At which biaxial strain in the (0001) plane does the density of HfSe2 (CdI2 type) reach 7.96 g/cm³, within 0.02 g/cm³? Calculations with PBE+D3(BJ) in GPAW are used to find out. The accessible settings are limited to -3, -2, -1 and 0 %.

Starting at 0 %, the calculation returns 7.70 g/cm³.

So far the result is too low. It is known that stretching a crystal usually lowers its density. The search therefore moves to -2 %, which gives 7.96 g/cm³.

The search ends here, after two runs. The result is within the tolerance.